At which share of Sb replaced by As does the formation energy of Al5InSb6 (Pm) come to -0.262 eV/atom, within 0.010 eV/atom? This question is answered here with PBEsol calculations in VASP. Only the settings 0, 16.7, 66.7, 83.3 and 100 % were available for the runs.

The first run, at 0 %, gives -0.099 eV/atom. Run one used an end setting and came out too high. That leaves settings on one side only. Next is 16.7 %, which gives -0.136 eV/atom. Drawing a straight line through the last two results, the target would be reached at about 74 %. The closest setting available is 66.7 %, and it gives -0.256 eV/atom. This is close enough to the target of -0.262 eV/atom, so the search ended after three runs.